At what biaxial strain in the (001) plane does the density of TaNbW2C2N2 (Pmm2) come to 13.7 g/cm³, within 0.1 g/cm³? This is settled by calculations with MACE-MPA-0 in MACE. Calculations are available only at 0, +1.5, +3 and +4.5 %.

The first run, at +3 %, gives 13.2 g/cm³. The value so far is too low. Since stretching a crystal usually lowers its density, the next setting is +1.5 %, which gives 13.4 g/cm³.

By a linear estimate from the last two runs, the target lies at about -0.7 %. The nearest setting, 0 %, yields 13.7 g/cm³. With this value inside the tolerance, no further runs are needed.